Finding the pressure that gives Al2SbP (P-4m2) its target lattice thermal conductivity at 300 K

At which pressure does the lattice thermal conductivity at 300 K of Al2SbP (P-4m2) hit 29.17 W/(m K), within 0.40 W/(m K)? We find out by running PET-OMAD-S+D3(BJ) calculations in UPET 0.3.1. For this study, runs are limited to 0, 1, 2 and 4 GPa, with nothing in between.

First up is 0 GPa, giving 30.90 W/(m K). Too high at the very first setting, which was already at the edge of the range. So the search can only continue on one side, and 2 GPa is the next stop. It returns 27.06 W/(m K). A linear estimate from the last two points puts the target near 0.9 GPa, so we run the closest setting, 1 GPa, and get 29.10 W/(m K). That result is within the tolerance, which wraps up the search after three runs.